# A target ionisation energy among films with (010) faces

This search looks through 12 films with (010) faces for an ionisation energy of 7.027 eV, within 0.100 eV. I ran HSE06@PBE calculations in GPAW for one candidate after another. The crystal structures were relaxed beforehand with r2SCAN. From earlier calculations I already have the band gap for every candidate, as shown in the following table.

```
candidate           crystal structure    film  band gap (eV)
MgCd2S3(010)                     Imm2  18.4 Å          2.829
AlGa2As2P(010)                     Cm   7.9 Å          1.832
Al2PN(010)                         Cm   5.2 Å          2.666
YNbO4(010)                       C2/c  16.4 Å          5.427
InI(010)                         Cmcm   6.2 Å          2.730
Li3AlGa2Se3S3(010)                 Cm  11.0 Å          3.048
Nb2O5(010)                       Pmmn  19.3 Å          3.169
Al3Ga3Sb2As4(010)                  Cm  18.8 Å          1.166
Al4SbAs3(010)                      Cm  10.3 Å          1.321
PbCl2(010)                       Pnma   4.5 Å          4.267
AlIn2Sb3(010)                    Imm2  20.3 Å          1.143
Ga4InP5(010)                       Cm   7.8 Å          1.941
```

I guide the choice by a trend seen in earlier results for films with (010) faces: those with a larger band gap mostly have a higher ionisation energy. I began with AlIn2Sb3(010), whose ionisation energy I calculated as 4.829 eV. Since the value falls short of the target, I took Nb2O5(010), whose band gap is larger at 3.169 eV. The result was 6.998 eV. That matches the target of 7.027 eV within the tolerance, so this is the crystal I was after.